Selecting one of the crystals of four elements by its maximum zone-centre phonon frequency without LO shift

This search goes through 9 crystals of four elements to find a maximum zone-centre phonon frequency without LO shift of 761.6 cm⁻¹ within 20.0 cm⁻¹. The calculations use MACE-MPA-0 in MACE, one candidate at a time.

Previous calculations give the volume per atom of all candidates. They are shown in the following table.

| candidate | structure | volume per atom (Å³) |
|---|---|---|
| CsSnPbBr5 | Fmmm | 37.489 |
| BaSrHf2O6 | Pmm2 | 14.525 |
| HfTaSiC | R3m | 14.724 |
| Mg2Sb3AsO12 | Cmm2 | 11.135 |
| CdSn2TeSe2 | Imm2 | 28.101 |
| InAgGeSe4 | I-4 | 27.618 |
| Mg2Zn2CdSe5 | Imm2 | 26.312 |
| Ba3HfTi2O9 | Pmm2 | 13.948 |
| BaPdSiGe2 | I4mm | 21.670 |

For crystals of four elements, earlier results link the volume per atom to the maximum zone-centre phonon frequency without LO shift. Those with a larger volume per atom mostly have a lower maximum zone-centre phonon frequency without LO shift. The search makes use of this trend.

The first calculation, for CdSn2TeSe2, gives 127.9 cm⁻¹.

The result is below the target. A smaller volume per atom is chosen next: Mg2Sb3AsO12, with 11.135 Å³, which gives 763.6 cm⁻¹.

The result agrees with the target of 761.6 cm⁻¹ within the tolerance. This crystal is the one looked for.